**Screening crystals that contain sulfur for density**

This entry seeks, among 14 crystals that contain sulfur, one with a density of 3.80 g/cm³, within 0.20 g/cm³. The density is calculated for one candidate at a time with PBE in VASP.

The table lists the candidates with their known mean atomic masses.

| candidate | mean atomic mass (u) |
|---|---|
| Hf3SnS4 (Pmmm) | 98 |
| ZrHf3S8 (P-3m1) | 74 |
| HoS4 (P-43m) | 59 |
| Ta2PtS4 (P4/mmm) | 98 |
| WS2 (P6/mmm) | 83 |
| Ho4S (I4_1/amd) | 138 |
| MgCd3S4 (P-43m) | 61 |
| MgS (Ama2) | 28 |
| LiReS4 (I4/mmm) | 54 |
| BiS (rock salt) | 121 |
| SbS2 (Pnnm) | 62 |
| WTeS5 (P4/mmm) | 67 |
| Ga2SiS (P2_1) | 50 |
| RbSbS3 (cubic perovskite) | 61 |

Earlier results for crystals that contain sulfur show that those with a higher mean atomic mass mostly have a higher density. This guides the choice among the candidates.

The search opens with MgCd3S4, whose density comes out as 4.02 g/cm³. Since the result exceeds the target, HoS4 follows, its mean atomic mass being lower at 59 u. The result is 4.28 g/cm³. The result for HoS4 moved away from the target, against the rule of thumb, so the mean atomic mass is not all that counts. With the result too high, Ga2SiS is chosen for its lower mean atomic mass of 50 u. It returns 3.70 g/cm³. With this result, the crystal sought has been found, and the search stops after three runs.